**Finding the biaxial strain in the (001) plane at which Be5Al4Fe2 (C2/m) reaches a wanted density**

Using SevenNet 0.13.0 with SevenNet-l3i5, we search for the biaxial strain in the (001) plane at which the density of Be5Al4Fe2 (C2/m) equals 3.627 g/cm³, allowing 0.008 g/cm³. Runs can be performed at -3.6, -2.4, -1.2 and 0 %, but not at any intermediate setting.

The first calculation, at 0 %, yields 3.524 g/cm³.

So far the value is too low. We know that stretching a crystal usually lowers its density, so the search continues with -2.4 % and obtains 3.630 g/cm³.

That result meets the target of 3.627 g/cm³ within the tolerance, and we stop after two runs.